On the biaxial strain in the (001) plane required for a given density of Fe (I4/mmm)

For Fe (I4/mmm), the biaxial strain in the (001) plane is sought at which the density comes to 8.403 g/cm³, within 0.020 g/cm³. Each run is a calculation with PBE in VASP. The set of settings at which calculations were possible is limited to -1, 0, +1 and +2 %.

The starting point is 0 %, for which the calculation returns 8.615 g/cm³.

Given that the present result is too high, and given that stretching a crystal usually lowers its density, the appropriate next setting is +2 %. It gives 8.410 g/cm³.

This lies within the tolerance around the target of 8.403 g/cm³, and the search ends after two runs.